# Search for a given effective electron mass in crystals of three elements

Which of 13 crystals of three elements reaches an effective electron mass of 0.56 mₑ, within 0.02 mₑ? revPBE calculations in GPAW 26.7.0 test one candidate at a time. The structures were relaxed beforehand with PBE, a different method. The table lists the minimum direct gap of each candidate, as known from earlier calculations.

| candidate | structure | minimum direct gap (eV) |
|---|---|---|
| CaY2Se4 | spinel | 2.25 |
| TlClO4 | F-43m | 4.71 |
| Zr3HfS8 | P-4m2 | 0.84 |
| ZnAl2O4 | spinel | 3.90 |
| Si2CO6 | C222 | 6.26 |
| HfGeO4 | P2_1/c | 2.45 |
| HfTiS4 | P-4m2 | 0.40 |
| MgHgS2 | R3m | 0.80 |
| Pb6TeSe5 | P3m1 | 0.93 |
| Mg2SO4 | P2/c | 1.82 |
| Si2GeO6 | C222 | 4.70 |
| CdBi2S4 | I-42d | 1.39 |
| CaLiAs | P-62m | 1.32 |

Among crystals of three elements, those whose minimum direct gap is larger have mostly shown a larger effective electron mass in earlier results. The search uses this as a guide. First up is HfGeO4, at 0.41 mₑ. To go up, the next choice is ZnAl2O4, whose minimum direct gap of 3.90 eV is larger. It gives 0.34 mₑ. Against the rule of thumb, ZnAl2O4 lands further from the target. The minimum direct gap alone does not decide the result, and the search continues. Since the result falls short of the target, the next candidate is chosen with a larger minimum direct gap. This is Si2CO6, with a minimum direct gap of 6.26 eV, and its calculation yields 0.55 mₑ. This crystal is the one the search was looking for.